This memo records a search for the pressure at which Ta4Co6CuRh (Cm) reaches a lattice parameter c of 7.6227 Å, give or take 0.0020 Å. All runs use PBEsol in the unnamed code. Only the following settings can be run: 0, 1.5, 3 and 4.5 GPa.

Starting point: 0 GPa, with a result of 7.6646 Å.

The value so far is too high. Since pressure usually shortens the lattice parameters, I moved to 3 GPa, which gave 7.6363 Å.

A linear estimate from the last two points puts the target near 4.4 GPa. I ran the closest setting, 4.5 GPa, and got 7.6224 Å.

4.5 GPa meets the target with 7.6224 Å, so the search ends after three runs.